This search covers 10 crystals of space group C2/c. The goal is a band gap of 5.66 eV, within 0.20 eV. Each candidate is calculated in turn with SCAN in VASP. Geometries were taken from a PBEsol relaxation done beforehand. The mean atomic masses of all candidates are known in advance. They are shown below.

| candidate | mean atomic mass (u) |
|---|---|
| Y2ZrO5 | 43.6 |
| BiSbO4 | 65.8 |
| TiTa2W | 148.4 |
| NaScSi2O6 | 22.0 |
| Zr2CN | 52.1 |
| YScSi2O7 | 27.5 |
| YTaO4 | 55.6 |
| NaVO3 | 24.4 |
| BaC2S2N2 | 36.2 |
| ZrHf3O8 | 62.9 |

Candidates are chosen with one trend in mind. In earlier results for crystals of space group C2/c, those with a higher mean atomic mass mostly show a smaller band gap.

Candidate one is YScSi2O7. Its calculated band gap is 5.10 eV. The value is too low. The next crystal, NaScSi2O6, has a lower mean atomic mass of 22.0 u. The result is 5.74 eV. This matches the target of 5.66 eV within the tolerance. The search ends with this crystal.